**Adjustment of number of layers to obtain a given ionisation energy in PbO (P4/nmm)**

At which number of layers does the ionisation energy of PbO (P4/nmm) come to 4.55 eV, within a tolerance of 0.03 eV? This is established through calculations with r2SCAN+rVV10 using the unnamed code. Calculations can be performed only at the following settings: 1, 2, 3 and 4 layers.

A first calculation is carried out at 1 layer and returns 4.97 eV. At the limit of the range the value obtained was higher than required. The search therefore moves inward to 2 layers, for which the calculation gives 4.54 eV. With this result the target of 4.55 eV is met within the tolerance, and the search is complete.